LDA calculations in GPAW are run on 12 crystals of three elements, one at a time, until one shows a minimum direct gap of 0.920 eV within 0.200 eV. The crystal structures had been relaxed with PBEsol before these calculations.

The mean atomic mass of each candidate is known in advance and given below.

| candidate | structure | mean atomic mass (u) |
|---|---|---|
| LaNbO4 | P-4m2 | 49 |
| RbLuSe2 | R-3m | 105 |
| Si3GeO8 | C2 | 24 |
| ZrSnC2 | P-4m2 | 58 |
| MgZn2S3 | I-4m2 | 42 |
| AgAsF4 | Pmn2_1 | 43 |
| AgAsO2 | C2 | 54 |
| Mg3ZnO4 | Cmmm | 25 |
| Ge2SnTe3 | P-3m1 | 108 |
| LiInSe2 | R-3m | 70 |
| GeC3O8 | C2 | 20 |
| Pb2SeS | R-3m | 131 |

The choice follows a trend from earlier results for crystals of three elements: where the mean atomic mass is higher, the minimum direct gap is mostly smaller. The first candidate is LaNbO4, with a minimum direct gap of 2.011 eV. Since the value exceeds the target, we pick LiInSe2, with a higher mean atomic mass of 70 u. Its result is 0.933 eV. This crystal is the match, and the search concludes.